Which of 15 crystals that contain platinum has a density of 6.5 g/cm³, within 0.4 g/cm³? We calculate the density of one candidate at a time with WC in SIESTA. We already know the mean atomic mass for all candidates. Here are the values.

```
candidate     structure  mean atomic mass (u)
PdPtSiGe         Pmn2_1                   101
NiPtSiGe             Pm                    89
Li2PtCl6          Fm-3m                    47
MnFeCo3Pt3         R-3m                   109
PtSi              P2_13                   112
Al4CuPt            I422                    61
TiPtSn2Se8         C2/m                    93
Al8Cd2NiPt         P2/m                    58
MnFePt2           I-4m2                   125
Ag3Pt        Cu3Au type                   130
CuPtSb2           P-3m1                   126
InPt3        Cu3Au type                   175
K2PtC2            P-3m1                    59
YInPt             P-62m                   133
LiPt2       cubic Laves                   132
```

Earlier data on crystals that contain platinum suggest that the mean atomic mass and the density rise together: a higher mean atomic mass mostly comes with a higher density. The choice of candidates follows this. The search starts with LiPt2. Its density is 13.2 g/cm³. Since the value lies above the target, we choose NiPtSiGe for its lower mean atomic mass, 89 u. Its result is 10.3 g/cm³. That is too high, so we pick a crystal with a lower mean atomic mass: Al8Cd2NiPt, with 58 u. It gives 5.2 g/cm³. On a straight line, the target sits at a mean atomic mass around 66 u. We pick Al4CuPt, whose mean atomic mass of 61 u comes closest, and obtain 6.6 g/cm³. The result meets the target of 6.5 g/cm³, so this crystal is the answer.